## Searching crystals that contain oxygen for a crystal with a given band gap

This report follows a search among 12 crystals that contain oxygen. The target is a band gap of 1.09 eV within 0.20 eV, and we calculate each candidate with HSE06 in VASP. Before these calculations, r2SCAN relaxes all crystal structures.

The following table gives the known mean atomic mass for each candidate.

```
candidate           mean atomic mass (u)
ZnSnO3 (R-3)                       46.42
SiO2 (rutile)                      20.03
Ga3AsP2O12 (C2)                    29.89
RbSn4P3O12 (F-43c)                 42.26
Cu2SiO4 (I-42m)                    31.31
ZrSnO4 (P2_1/c)                    45.66
LiSbO3 (R-3)                       35.34
Lu2YSc3O9 (P3m1)                   47.85
Ti2SnPbO6 (P4/mmm)                 51.76
W3MoO12 (P4mm)                     52.47
TiGeO4 (I-4m2)                     30.75
SiGeO4 (Cmmm)                      27.45
```

Earlier results for crystals that contain oxygen show that those with a higher mean atomic mass mostly have a smaller band gap, and this guides the choice.

We start with RbSn4P3O12, which gives 4.90 eV.

The result is too high, so we move to a crystal with a higher mean atomic mass: Ti2SnPbO6, with 51.76 u. It gives 2.06 eV.

Too high. We therefore turn to W3MoO12, whose mean atomic mass is higher at 52.47 u, and obtain 1.13 eV.

With this result the crystal matches 1.09 eV, and the search stops after three runs.